This part of the report searches 10 crystals of three elements for one with a mean nearest-neighbour distance of 3.1254 Å, within 0.0400 Å, and the mean nearest-neighbour distance of each candidate is calculated in turn with r2SCAN in the unnamed code.

Since the mean atomic mass is already available for every candidate, it is given in the following table.

```
candidate	mean atomic mass (u)
Fe2CoO4 (spinel)	34
Sr3GeSe (P3m1)	83
BaSrO2 (P-6m2)	64
Li4ClF3 (Pm-3m)	15
V2In4O7 (P-3m1)	52
Zn3HgS4 (Pm)	66
HfGeO4 (I4_1/amd)	53
MgScAg2 (Heusler)	71
ScHfAl (P4/nmm)	83
B2SbAs (Pmm2)	55
```

Earlier results for crystals of three elements show that those with a higher mean atomic mass mostly also have a larger mean nearest-neighbour distance, and this trend was used to guide the choice of candidates.

Starting with Zn3HgS4, the mean nearest-neighbour distance comes out as 2.3560 Å. The value is below the target, so the search moves to a candidate with a higher mean atomic mass. This is Sr3GeSe, whose mean atomic mass is 83 u, and it gives 3.1235 Å. This meets the target of 3.1254 Å within the tolerance, so the search ends with this crystal after two runs.